At what biaxial strain in the (001) plane does the band gap of CsPbBr3 (cubic perovskite) reach 1.247 eV, within 0.009 eV? Calculations with LDA in Quantum ESPRESSO 7.5 were used to find out. Bear in mind that we can only look at -0.75, 0, +0.75 and +1.5 %, since those are the settings for which runs can be done here.

Starting from 0 %, the first result is 1.174 eV. The result lies below the target. To learn which way to move, a second run was made at +0.75 %, and it gives 1.209 eV.

A straight line through the last two runs reaches the target at about +1.56 %. The nearest available setting is +1.5 %, which gives 1.241 eV. That is close enough to the target of 1.247 eV, and the search ends.